I search 10 crystals of space group P3m1 for a minimum direct gap of 2.5 eV, allowing 0.1 eV. One candidate at a time, I compute the minimum direct gap with WC in SIESTA 5.4.2. All structures were first relaxed with PBEsol, and I used them as they were.

For every candidate the mean atomic mass is known beforehand:

| candidate | mean atomic mass (u) |
|---|---|
| AlGa7As8 | 70 |
| GaInN2 | 53 |
| MgZn2CdO4 | 41 |
| AlGa7N8 | 39 |
| AlGa7P8 | 48 |
| HfSiC2 | 58 |
| Sc2GaN3 | 34 |
| LaYGa2O6 | 46 |
| Y3AlN4 | 44 |
| Al3Ga5N8 | 34 |

In earlier results for crystals of space group P3m1, the minimum direct gap is mostly smaller when the mean atomic mass is higher. This tells me which candidate to try. The first candidate is LaYGa2O6. Its minimum direct gap is 1.4 eV. Since that falls short, I pick Sc2GaN3, with the lower mean atomic mass of 34 u. Its result is 2.5 eV. This crystal meets the requirement, and the search ends.